Calculations with PBEsol in VASP serve to establish the strain along [110] under uniaxial stress at which Ba2HfTiO6 (P4/mmm) attains a uniaxial stress of -1.24 GPa, within 0.30 GPa. The available runs are restricted to the settings -1, -0.5, +0.5 and +1 %.

Starting at +1 %, the calculation returns 2.67 GPa.

As the current value is too high and more stretching needs more tensile stress, the search moves to -0.5 %. The result there is -1.36 GPa.

With this result the target of -1.24 GPa is met within the tolerance, and the search ends.

Interpolation between the runs places exactly -1.24 GPa at about -0.455 %.